Which of these 9 crystals that contain oxygen has a Young's modulus of 321 GPa, to within 10 GPa? We find out by calculating candidates one after another with MACE-MPA-0+D3(BJ) in MACE. From earlier calculations, the candidates have the following values of volume per atom:

| candidate | structure | volume per atom (Å³) |
|---|---|---|
| MgHfTiO5 | Amm2 | 12.4 |
| SrZrAl2O6 | P4/mmm | 10.1 |
| MgZn2Sn3O6 | Pm | 15.2 |
| LaLuAl2O6 | P-3m1 | 12.2 |
| HfZnCdGeO6 | R3 | 11.2 |
| LuYO3 | C2/m | 13.0 |
| ScAlO3 | R32 | 10.1 |
| SiGe2SnO8 | Cmmm | 9.8 |
| MgZn3Hg2O6 | C2 | 13.8 |

Within crystals that contain oxygen, the Young's modulus is mostly lower when the volume per atom is larger, based on earlier results. We lean on that here.

1. Starting with LuYO3, we get a Young's modulus of 153 GPa.
2. We fell short, so the next pick has a smaller volume per atom. That is SrZrAl2O6, with 10.1 Å³, giving 327 GPa.

So this is the one, and the search ends here.